## Which strain along [001] under uniaxial stress brings the electronic permittivity of Ga2Te5 (I4/m) to its target value

The question for this part of the work was at what strain along [001] under uniaxial stress the electronic permittivity of Ga2Te5 (I4/m) comes to 12.08, within 0.01. We answered it with r2SCAN+D4 calculations in the unnamed plane-wave code. The geometries entering these calculations come from an earlier relaxation with r2SCAN. The calculations could only be carried out at -2.4, -1.2, 0, +1.2 and +2.4 %, so the answer has to be read from these settings.

The first run, at +1.2 %, gave 12.05. That was lower than wanted, but one run could not show which way to go, so we probed at 0 % as well and found 12.08. That is close enough to the target of 12.08, and no further runs were needed.